Tuning the minimum direct gap of ZnPbP2 (I-42d) by biaxial strain in the (001) plane

Target: a minimum direct gap of 0.51 eV for ZnPbP2 (I-42d), within 0.01 eV. Calculations with HSE06 in VASP search over biaxial strain in the (001) plane. Available settings for runs: 0, +1, +2 and +3 %, and none in between.

Starting at 0 % gives 0.57 eV. The first run used the extreme setting and gave a value that is too high, so only settings on one side remain. The next is +2 %, which gives 0.41 eV.

On a straight line through the last two points, the target lies at about +0.7 %. A run at the nearest setting, +1 %, gives 0.51 eV. That meets the target of 0.51 eV within tolerance. The search stops here, after three runs.